Screening crystals that contain sulfur by density

Among 11 crystals that contain sulfur, we look for one with a density of 6.03 g/cm³ ± 0.20 g/cm³. Candidates are calculated one by one with PBEsol in GPAW. The table lists the known mean atomic mass of each candidate.

```
candidate         mean atomic mass (u)
TaInS2 (P-6m2)                   89.97
ZnGa2S4 (P1)                     47.58
CdBiS2Cl (Pnma)                  84.19
AuS (rock salt)                 114.52
ZnCd2Te2S (P3m1)                 96.24
Li3NbTe3S (R3m)                  66.07
Na2SrSiS4 (I-4)                  36.24
Sr6CSN2 (P4/mmm)                 59.78
Al2CdS4 (I-4)                    42.09
Ge2SeS (Pmc2_1)                  64.07
VS (WC type)                     41.50
```

Since earlier results for crystals that contain sulfur mostly pair a higher mean atomic mass with a higher density, the search is guided by the mean atomic mass.

First candidate: ZnGa2S4, with 3.84 g/cm³. The result is below the target. A higher mean atomic mass is needed, so Ge2SeS (64.07 u) comes next and gives 5.15 g/cm³. Linear estimate from the last two results: mean atomic mass about 75.15 u. The nearest remaining candidate, CdBiS2Cl at 84.19 u, gives 6.04 g/cm³. The search is over: this is the crystal sought. Total: three runs.